The target for CdS (P3m1) is a mean nearest-neighbour distance of 2.492 Å, within 0.005 Å. The setting to find is the biaxial strain in the (0001) plane, and Stillinger-Weber calculations in LAMMPS are used for it. The available settings are -3, -1.5, 0, +1.5 and +3 %, and no others.

At +3 %, the result is 2.528 Å. So far the result is too high. We know that stretching a crystal usually moves its atoms apart. That points to +1.5 %, which gives 2.527 Å. That was the right way, though not far enough. A run further on, at 0 %, gives 2.526 Å. The direction is right but the step was too short. Going further, to -3 %, gives 2.476 Å. Drawing a straight line through the last two results gives roughly -2.0 %. The nearest setting we can use is -1.5 %, and it gives 2.501 Å. No available setting hits 2.492 Å. It lies between the results of the neighbouring settings -3 % and -1.5 %, and both miss the tolerance. Closest is -1.5 % at 2.501 Å. By linear interpolation, the target would be reached at about -2.0 %.